For GaInAsP (R3m), we look for the biaxial strain in the (0001) plane at which the density comes to 5.24 g/cm³ within 0.02 g/cm³. All runs use LDA and are done in VASP. Runs can be done at -2.4, -1.2, 0, +1.2 and +2.4 %, but not at any setting in between or beyond.

At −2.4 %, the first result is 5.33 g/cm³. The current result is too high. Given that stretching a crystal usually lowers its density, the setting 0 % is the sensible next step, and it yields 5.14 g/cm³. From a straight line through the two latest results, the target should be reached at about −1.3 %. Running at −1.2 %, the nearest option, gives 5.23 g/cm³. That meets the target of 5.24 g/cm³. The search is complete after three runs.